This report tracks a search for the pressure that brings the lattice parameter c of Ta2NbCo9 (P4/mmm) to 10.6578 Å within 0.0090 Å, using PBEsol in GPAW. Runs are possible only at 0, 5, 10 and 15 GPa.

The first result, at 0 GPa, is 10.7840 Å.

It is known that pressure usually shortens the lattice parameters. With the value too high, the next setting is 5 GPa, and it gives 10.7208 Å.

A straight line through the last two runs reaches the target at about 10.0 GPa. The nearest available setting, 10 GPa, gives 10.6620 Å.

The target, 10.6578 Å, is met within tolerance. Search complete.

Summary of all runs so far, in the order they were made:

| pressure (GPa) | c (Å) |
|---|---|
| 0 | 10.7840 |
| 5 | 10.7208 |
| 10 | 10.6620 |